Worked example: searching crystals of space group Pm-3m that contain nitrogen for a target Grüneisen parameter

Here is a search problem. Which of these 10 crystals of space group Pm-3m that contain nitrogen has a Grüneisen parameter of 1.68 to within 0.02? We answer it with VASP at the PBEsol level, one candidate after another. The table below lists the Debye temperature of each candidate, known from earlier calculations.

```
candidate,elastic Debye temperature (K)
Sc3HfN4,760.85
Sr3BiN,282.70
Hf4C3N,567.75
Hf4CN3,536.58
TiAl3N4,1087.08
Ti3GaN4,761.14
Ti4CN3,992.77
Sc3InN,532.19
LuTi3N4,746.30
Zr3HfN4,622.75
```

For crystals of space group Pm-3m that contain nitrogen, earlier results show the Debye temperature and the Grüneisen parameter mostly rising together, so a higher Debye temperature suggests a larger Grüneisen parameter. That guides our choice.

First up is Ti4CN3, with a result of 1.77.

Since the result exceeds the target, the next candidate has a lower Debye temperature. This is Ti3GaN4 (761.14 K), which gives 1.93.

The result for Ti3GaN4 moved away from the target, against the rule of thumb. So the Debye temperature is not all that counts here. Since the result exceeds the target, the next candidate has a lower Debye temperature. This is Sc3InN (532.19 K), which gives 1.37.

The last two results define a straight line that meets the target at a Debye temperature of around 658.93 K. The nearest remaining crystal is Zr3HfN4 (622.75 K), which gives 1.79.

From the last two results, a straight line points to a Debye temperature of about 599.03 K. Among those left, Hf4C3N is closest with 567.75 K. The calculation gives 1.69.

This crystal fits the target, and the search is done.